Finding the biaxial strain in the (001) plane that gives Cr3Ge (Pm-3n) a desired strain normal to the plane

We ask at which biaxial strain in the (001) plane the strain normal to the plane of Cr3Ge (Pm-3n) reaches 0.624 %, within 0.100 %, and answer this with PET-OMAD-S calculations in UPET. Runs are available at -2, -1, +1 and +2 % and at no other settings.

At -2 %, the starting point, the result is 1.221 %. The value so far is too high. Since a crystal that is stretched in a plane usually gets thinner across it, the next run moved to +1 %, which gave -0.601 %. Following a straight line through the two most recent runs, we expect the target around -1.0 %. At -1 %, the nearest available setting, we obtain 0.588 %. The result falls within the tolerance, so this setting is the one we keep.